# Setting the mean nearest-neighbour distance of GaSe (P-6m2) by means of strain along [11-20] under uniaxial stress

At which strain along [11-20] under uniaxial stress does the mean nearest-neighbour distance of GaSe (P-6m2) come to 2.457 Å, within 0.001 Å? The search answers this with PBE+D3(BJ) calculations in GPAW 26.7.0. Calculations are available only at -3, -2, -1 and 0 %.

The search starts at 0 %. The result is 2.467 Å. A result that is too high calls for a change of setting. The change is chosen because stretching a crystal usually moves its atoms apart. -2 % is taken next. It yields 2.460 Å.

A linear estimate from the last two runs puts the target near -2.9 %. The closest setting that can be used is -3 %. The run there gives 2.457 Å. The target of 2.457 Å is reached within the tolerance. The search ends after three runs.